Finding a target minimum direct gap among crystals that contain tin

Question: which of 14 crystals that contain tin has a minimum direct gap of 2.12 eV, within 0.05 eV? Minimum direct gap was calculated one candidate at a time with HSE06 in the unnamed code. Before these calculations, all crystal structures were relaxed with PBE+D3(BJ). Mean atomic mass is available for all candidates beforehand:

| candidate | mean atomic mass (u) |
|---|---|
| ZrSnS4 (P-3m1) | 56 |
| MgSnO2 (P4mm) | 44 |
| PtSnS4 (P2/m) | 74 |
| SnSe2 (CdI2 type) | 92 |
| SnPbO3 (Cmcm) | 75 |
| PtSnSe2S2 (P2/m) | 89 |
| SnBr2F2 (Cmmm) | 63 |
| CdSnO2 (Imma) | 66 |
| ZnSnO2 (P4/nmm) | 54 |
| SnS2 (CdI2 type) | 61 |
| Sn2Se3S (P3m1) | 84 |
| Sn2SeS3 (P3m1) | 69 |
| ZnSnO2 (Imma) | 54 |
| Sn3Se4S2 (C2/m) | 82 |

In crystals that contain tin, the mean atomic mass and minimum direct gap have mostly moved in opposite directions in earlier results: a higher mean atomic mass, a smaller minimum direct gap. That is used to pick the next candidate.

The calculated minimum direct gap of Sn2Se3S, the first candidate, is 1.58 eV. Since the value is too low, a lower mean atomic mass is needed. PtSnS4, with 74 u, gives 1.76 eV. The result is too low. CdSnO2, whose mean atomic mass is 66 u and so lower, gives 1.54 eV. For CdSnO2 the value moved away from the target. The tendency with mean atomic mass does not hold here. Since the value is too low, a lower mean atomic mass is needed. ZnSnO2 (P4/nmm), with 54 u, gives 2.11 eV. This crystal meets the target within the tolerance. Total: four runs.